## Searching among crystals that contain silver for a given maximum zone-centre phonon frequency without LO shift

Our task is to find, among 9 crystals that contain silver, a crystal whose maximum zone-centre phonon frequency without LO shift is 427.95 cm⁻¹, within 10.00 cm⁻¹. Each candidate is calculated in turn with PET-MAD-S 1.6, using UPET 0.3.1. We start from values of mean nearest-neighbour distance that were already calculated for every candidate:

| candidate | mean nearest-neighbour distance (Å) |
|---|---|
| Cs2NaAgF6 (Fm-3m) | 2.34 |
| LiCdAg2 (P4/mmm) | 2.77 |
| Cs2AgAsBr6 (P4/mmm) | 2.89 |
| AgBiF4 (Cmmm) | 2.29 |
| CdAg2SiSe4 (I-4) | 2.43 |
| Ca2AgPb (Amm2) | 3.17 |
| Cs2TiAg2Te4 (P4_2/mcm) | 2.96 |
| NbAgRu2 (Heusler) | 2.70 |
| NaCo2AgO4 (C2/m) | 2.04 |

A useful guide comes from earlier results for crystals that contain silver. Those with a larger mean nearest-neighbour distance mostly have a lower maximum zone-centre phonon frequency without LO shift, so we pick candidates with this in mind. Starting with Cs2AgAsBr6, we obtain 168.19 cm⁻¹. The result is below the target. We therefore try AgBiF4, with a smaller mean nearest-neighbour distance of 2.29 Å, and obtain 433.44 cm⁻¹. This is the crystal we were looking for, and the search ends here after two runs.